### Target effective hole mass in crystals that contain tin

The question is which of 9 crystals that contain tin has an effective hole mass of 1.78 mₑ, within 0.06 mₑ. The effective hole mass is calculated with TASK in GPAW, one candidate after the other. The structures used here come from an earlier relaxation with PBE.

Earlier calculations give the band gap of every candidate. The values are listed below.

\begin{tabular}{lr}
\hline
candidate & band gap (eV) \\
\hline
SnSiO4 (Cmmm) & 3.5 \\
GeSnO4 (Cmmm) & 2.0 \\
ZrSnO4 (Cmmm) & 3.4 \\
HfSnO4 (Cmmm) & 3.7 \\
SiSnC2 (P3m1) & 1.7 \\
SnC (P3m1) & 1.2 \\
ZnSnO3 (R3c) & 2.4 \\
CaHgSnSe3 (P-6) & 1.1 \\
HfSi2SnO8 (P-1) & 4.2 \\
\hline
\end{tabular}

The choice follows a trend seen in earlier results for crystals that contain tin. When the band gap is larger, the effective hole mass is mostly larger too.

Candidate 1 is SnSiO4, with a result of 1.41 mₑ. Too low. We pick a candidate with a larger band gap, HfSi2SnO8 (4.2 eV). The result is 1.81 mₑ. This is the one that was looked for. The search stops after two runs.